I want to find, among 10 crystals that contain silicon, one with an elastic constant C12 of 124.90 GPa within 2.00 GPa. Each candidate is calculated separately with revPBE in SIESTA.

For each candidate I already know the formation energy from earlier calculations:

```
candidate         structure  formation energy (eV/atom)
SiGe3                 P-4m2                      0.0248
ZnSiN2                 P3m1                     -0.4639
CaSiO3     cubic perovskite                     -2.6563
SiC                wurtzite                     -0.2225
SiC             zinc blende                     -0.2347
SiPbO3     cubic perovskite                     -1.6046
GeSiO3     cubic perovskite                     -1.5256
SnSiO3     cubic perovskite                     -1.5503
SiC                  P6_3mc                     -0.2278
SnSiO4                F-43m                     -1.6234
```

I choose using a trend from earlier results for crystals that contain silicon: where the formation energy is higher, the elastic constant C12 is mostly lower. For SiPbO3, my first candidate, I obtain 148.12 GPa. To bring the value down I need a higher formation energy, so I calculate GeSiO3 (-1.5256 eV/atom) and find 151.94 GPa. The value for GeSiO3 moved the wrong way. The formation energy is clearly not the only thing that counts, and I continue. To bring the value down I need a higher formation energy, so I calculate SiC (zinc blende) (-0.2347 eV/atom) and find 124.96 GPa. That matches the target of 124.90 GPa within the tolerance, so I stop here.